# Search for a target minimum direct gap among crystals of three elements

For 12 crystals of three elements, the question is which one reaches a minimum direct gap of 4.86 eV within 0.20 eV. One candidate after another is calculated with mBJ, using VASP. The calculations start from structures previously relaxed with HSE06. Known values of the mean atomic mass for all candidates appear in the table below.

```
candidate  structure  mean atomic mass (u)
LiScO2          R-3m                 20.97
B2SbAs         P-4m2                 54.58
CaGe2O5         C2/c                 33.17
Mg5ZnO6        P-6m2                 23.57
CaSi2O5         C2/c                 22.03
Na3PSe4        I-43m                 51.98
ScVO4       I4_1/amd                 26.65
AlAgO2          R-3m                 41.71
NbInO4          P2/c                 45.29
CaSn2O5         C2/c                 44.69
SrSnO3        I4/mcm                 50.87
CaPb2O5         C2/c                 66.81
```

Earlier results for crystals of three elements show that those with a higher mean atomic mass mostly have a smaller minimum direct gap, and this guides the choice.

Calculation begins with B2SbAs, which gives 0.98 eV. This is too low, so a crystal with a lower mean atomic mass comes next: CaSi2O5, whose mean atomic mass is 22.03 u. It gives 7.10 eV. According to a linear estimate from the last two results, the target corresponds to a mean atomic mass of about 33.94 u. The nearest remaining candidate is CaGe2O5, at 33.17 u, which yields 4.78 eV. In total three runs were needed to find the crystal that was looked for.